**Screening crystals of space group Imm2 by effective electron mass**

The effective electron mass of 15 crystals of space group Imm2 is not yet known. One with 0.55 mₑ, within 0.10 mₑ, is wanted. They are calculated one at a time with mBJ in VASP. The structures were relaxed with PBEsol before these calculations.

For each candidate, the band gap is already known from earlier calculations. The values follow.

| candidate | band gap (eV) |
|---|---|
| Si3SnO8 | 4.850 |
| Cs3KAg4O4 | 2.627 |
| Si2GeSn3N8 | 1.910 |
| Mg2CdSnO4 | 1.982 |
| LuScAl2O6 | 5.080 |
| HfSi2SnO8 | 4.664 |
| HfTiPb2O6 | 3.087 |
| Al2GaSb3 | 1.361 |
| In2BAsP2 | 0.986 |
| LaScAl2O6 | 4.776 |
| YScAl2O6 | 5.018 |
| CdHg2S3 | 1.245 |
| AlIn2AsP2 | 1.971 |
| BaSrHf2O6 | 5.401 |
| CsInP2S6 | 1.515 |

Among crystals of space group Imm2, those with a larger band gap mostly have a larger effective electron mass. Earlier results show this. The search uses it.

AlIn2AsP2 goes first and gives 0.14 mₑ. That is too low. The next candidate has a larger band gap. It is Cs3KAg4O4, at 2.627 eV, and it gives 0.53 mₑ. This is the crystal sought. The search took two runs.